TiSiO4 (Cmmm): the biaxial strain in the (001) plane that gives a strain normal to the plane of -0.643 % within 0.100 % is sought. Each run uses MACE-MPA-0+D3(BJ) in MACE 0.3.16. Only -2, -1, +1 and +2 % are open for calculation.

Run 1: +2 %, result -1.171 %. Current result: too low. Because a crystal that is stretched in a plane usually gets thinner across it, -1 % is the setting to try next. The run gives 0.654 %.

Straight-line estimate: +1.1 %. Next run at +1 %, the nearest available, returns -0.608 %. This result is close enough to -0.643 %, and the search ends.

All runs described above are listed below in the order they were made.

```
strain (%)  normal strain (%)
2                      -1.171
-1                      0.654
1                      -0.608
```